The effective hole mass of crystals of space group Cm and a search for a set value

Which of 8 crystals of space group Cm has an effective hole mass of 0.292 mₑ, within 0.005 mₑ? We calculate the effective hole mass for one candidate at a time, using r2SCAN+D3(BJ) in GPAW. The structures used here come from an earlier relaxation with PBEsol. For each candidate, the band gap is already known from earlier calculations. The table shows these values.

| candidate | band gap (eV) |
|---|---|
| Al3Ga3As2P4 | 1.7 |
| Cs2Ge2Br3Cl3 | 1.0 |
| AlIn3O6 | 1.7 |
| Al3Ga3As4P2 | 1.7 |
| Al3Ga3AsP5 | 1.8 |
| AlGa7As5P3 | 1.5 |
| GaAlP2 | 1.9 |
| Ga6SbAs3P2 | 0.7 |

Earlier results for crystals of space group Cm show a trend. Those with a larger band gap mostly have a larger effective hole mass. I used this to choose the next candidate.

The first candidate is Al3Ga3AsP5. Its effective hole mass comes out as 0.280 mₑ.

Since the result is too low, we look for a larger band gap. GaAlP2 has 1.9 eV. Its result is 0.293 mₑ.

This is within the tolerance. So this crystal is the one, found after two runs.